This section follows a search through 10 crystals that contain copper for a volume per atom of 12.1 Å³, with a tolerance of 0.4 Å³, where each candidate was calculated in turn with MACE-MPA-0 in MACE.

The following table gives the known mean atomic mass of each candidate.

\begin{tabular}{lr}
\hline
candidate & mean atomic mass (u) \\
\hline
Cu5PtSn6 (C2/m) & 102.09 \\
Cu4Te2SeS (P3m1) & 77.55 \\
LiTi4CuAg2 (P4mm) & 59.71 \\
Al2Cu (antifluorite) & 39.17 \\
CuAg7O4 (R-3m) & 73.55 \\
CuRu2P2I2 (F-43m) & 83.06 \\
Mg2InCuS4 (I-42m) & 44.40 \\
Co3Cu2Ag2Rh (P1) & 77.82 \\
Mg2ZnCuO4 (Pm) & 30.19 \\
MgCuO2 (P2\_1/m) & 29.96 \\
\hline
\end{tabular}

The choice of candidates was guided by a trend seen earlier for crystals that contain copper: where the mean atomic mass is higher, the volume per atom is mostly larger as well.

1. The first candidate is Al2Cu, whose volume per atom comes out as 16.2 Å³.
2. Being too high, the result leads to MgCuO2, a candidate with a lower mean atomic mass of 29.96 u. Its calculation gives 10.5 Å³.
3. From a straight line through the last two results, the target should lie at a mean atomic mass of about 32.55 u. Among the remaining crystals, Mg2ZnCuO4, at 30.19 u, is closest and gives 12.7 Å³.

Taken together, the results so far and the rule guiding the search place the sought crystal at a mean atomic mass between 29.96 u and 30.19 u. None of the untried candidates falls in that interval, so the search ends here without a match. The nearest result was that of Mg2ZnCuO4, at 12.7 Å³.